Calculations with PBEsol, carried out in the unnamed plane-wave code, are used to find the pressure at which SrZrAl2O6 (P4/mmm) has a density of 5.635 g/cm³, to within 0.008 g/cm³. At settings other than 0, 2, 4 and 6 GPa, no runs could be done.

Starting at 0 GPa, one obtains 5.480 g/cm³. The current result is too low, and pressure raises the density. This fixes the side on which the next setting is chosen. At 4 GPa the calculation gives 5.583 g/cm³. By a linear estimate based on the last two runs, the target lies at about 6.0 GPa. The next run is therefore at 6 GPa, with the result 5.633 g/cm³. This lies within the tolerance, and the search ends after three runs.